# Screening of films with (10-10) faces for a target surface energy

To identify a crystal with a surface energy of 0.756 J/m² (tolerance 0.090 J/m²) among 12 films with (10-10) faces, SevenNet-l3i5 calculations were run in SevenNet for one candidate at a time. The table below gives the mean nearest-neighbour distance for each candidate, as obtained in previous calculations.

| candidate | crystal structure | film | mean nearest-neighbour distance (Å) |
|---|---|---|---|
| FeGe(10-10) | P6/mmm | 11.3 Å | 2.43 |
| AlInAs2(10-10) | P-3m1 | 10.0 Å | 2.67 |
| NiCu(10-10) | R-3m | 3.6 Å | 2.39 |
| Zr2InC(10-10) | P6_3/mmc | 8.7 Å | 2.47 |
| MgTe(10-10) | NiAs type | 7.2 Å | 2.95 |
| Ni3W2Si(10-10) | P6_3/mmc | 12.3 Å | 2.43 |
| HgTe(10-10) | P3_121 | 14.9 Å | 2.75 |
| Sr(10-10) | hcp | 7.2 Å | 4.22 |
| InCuO2(10-10) | R-3m | 5.8 Å | 1.89 |
| Mn3Ir(10-10) | P6_3/mmc | 13.4 Å | 2.43 |
| InAs(10-10) | wurtzite | 3.7 Å | 2.70 |
| Co(10-10) | hcp | 8.6 Å | 2.43 |

Among films with (10-10) faces, earlier results showed that the surface energy was mostly lower where the mean nearest-neighbour distance was larger, and candidates were chosen accordingly. The search began with HgTe(10-10), which gave 0.090 J/m². The next candidate, NiCu(10-10), was chosen for its smaller mean nearest-neighbour distance of 2.39 Å, because the previous value was too low. It gave 1.767 J/m². A straight line through the last two results placed the target at a mean nearest-neighbour distance of about 2.61 Å. Of the remaining candidates, AlInAs2(10-10) came closest (2.67 Å) and gave 0.443 J/m². The result was too low, so a crystal with a smaller mean nearest-neighbour distance was chosen next: Zr2InC(10-10), with a mean nearest-neighbour distance of 2.47 Å. It gave 1.476 J/m². The search ended without a match. From the results obtained and the rule that guided the search, the mean nearest-neighbour distance of the wanted crystal was expected to lie between 2.47 Å and 2.67 Å, but none of the untried candidates fell in that range. The closest result was that of AlInAs2(10-10), at 0.443 J/m².